Among 10 crystals of space group R3m that contain sulfur, one with a formation energy of -0.1630 eV/atom, within 0.0200 eV/atom, was sought. Candidates were calculated one after another with SevenNet-l3i5 in SevenNet.

Each candidate's mean atomic mass was available in advance and is tabulated here.

| candidate | mean atomic mass (u) |
|---|---|
| Cd7SeS6 | 75.6 |
| NbCu3Se3S | 69.1 |
| Zn5Hg2SeS6 | 71.4 |
| Ag4Sb4Se7S | 94.0 |
| Re3MoTe4S4 | 107.8 |
| Cd5Te4S | 110.5 |
| Tl3AsS3 | 112.0 |
| Hg5Te2Se2S | 144.8 |
| ZrSnS3 | 61.2 |
| RbS3Cl | 43.4 |

Earlier data on crystals of space group R3m that contain sulfur linked a higher mean atomic mass with a higher formation energy in most cases. This relation, limited to crystals of space group R3m that contain sulfur, directed the search.

The first calculation, for RbS3Cl, returned -0.3474 eV/atom. Below target, so the search moved to a higher mean atomic mass: NbCu3Se3S (69.1 u) gave -0.5458 eV/atom. With NbCu3Se3S the result moved away from the target, contrary to the rule of thumb. More than the mean atomic mass was involved, so the search went on. Since the value fell short of the target, Tl3AsS3 was chosen for its higher mean atomic mass of 112.0 u. Its result was -0.3232 eV/atom. A linear estimate from the last two results placed the target near a mean atomic mass of 142.9 u. The closest candidate left was Hg5Te2Se2S, at 144.8 u, which gave -0.1597 eV/atom. Hg5Te2Se2S met the target with -0.1597 eV/atom, after four runs.